At which share of Se replaced by S does the mean nearest-neighbour distance of K2Se (antifluorite) reach 3.2262 Å, within 0.0060 Å? Calculations with r2SCAN in VASP 6.6.1 answer this. Runs can only be done at 0, 25, 50, 75 and 100 %.

Starting at 100 %, the calculation gives 3.2076 Å.

The first result, from a setting at the edge of the range, falls short of the target. What is left lies on one side of that setting. The run with 50 % follows, and its result is 3.2472 Å.

A straight line through the last two points crosses the target at about 77 %. Of the available settings, 75 % is nearest. It gives 3.2279 Å.

That lies within the tolerance around the target of 3.2262 Å. The search stops here.